For VFeSb (half-Heusler), the question is what share of Sb replaced by Bi gives a volume per atom of 16.162 Å³, within 0.060 Å³. Runs at different settings were calculated in VASP 6.6.1 with r2SCAN. Calculations can only be carried out at the following settings: 0, 25, 50, 75 and 100 %.

The value at 0 %, the first setting tried, is 15.871 Å³.

Since the first result was too low and it came from the setting at the very end of the range, the search had to move in the only direction left. This led to 25 %, which gave 16.160 Å³. Since this lies within the tolerance, no further runs are needed.